Using Tersoff in LAMMPS 22 Jul 2025, I searched for the biaxial strain in the (001) plane at which the volume per atom of Si7Ge (I-42m) equals 20.229 Å³, within a tolerance of 0.020 Å³. As it stands, we can compute results at -1.5, -1, -0.5 and 0 % and at no other settings.

The calculation at 0 %, the first of the series, gave 20.335 Å³. With the result too high, I relied on the fact that stretching a crystal usually gives it more volume. That points towards -1 %, which gave 20.131 Å³. A linear estimate from the last two runs places the target at about -0.52 %. I ran the nearest available setting, -0.5 %, and obtained 20.233 Å³. As this is within the tolerance, no further runs were needed. The search took three runs in total.